With PBEsol in VASP, the density of states near the Fermi level of 9 crystals that contain niobium is calculated in turn to find one within 0.02 states/eV per atom of 0.68 states/eV per atom.

Known values of volume per atom from earlier calculations:

\begin{tabular}{lrr}
\hline
candidate & structure & volume per atom (Å³) \\
\hline
NbMnO4 & I-4m2 & 11.90 \\
TaNb3P4 & C2/m & 15.91 \\
NbMoCN & Pmm2 & 10.44 \\
NbReSi & P-62m & 14.67 \\
HfNbSn2O6 & P4/mmm & 13.39 \\
Zr2NbCN2 & Imm2 & 11.62 \\
NbWBr2N2 & P-6m2 & 15.15 \\
TaNbCo5Ru & Pmm2 & 12.02 \\
NbCuPtRu & P4mm & 14.41 \\
\hline
\end{tabular}

For crystals that contain niobium, earlier results link a larger volume per atom to a higher density of states near the Fermi level in most cases, which guides the choice of candidate.

First comes NbWBr2N2, which gives 0.75 states/eV per atom. This is more than the target, which points toward a smaller volume per atom. NbReSi, with 14.67 Å³, gives 0.69 states/eV per atom. This crystal is the one looked for, found after two runs.